The task: find the pressure that gives WMoO6 (Pmm2) a lattice parameter c of 3.820 Å, within 0.010 Å. We calculate with PBE in VASP. Our data set gives results at 0, 5, 10 and 20 GPa only.

Run one uses 0 GPa and yields 4.041 Å. Physics points the way here: pressure usually shortens the lattice parameters. With the value too high, we pick 10 GPa. The result is 3.883 Å. The value moves toward the target but stops short. We push on to 20 GPa. This gives 3.815 Å. This lies within the tolerance of the target, so the search ends. An interpolation gives about 19.26 GPa for exactly 3.820 Å.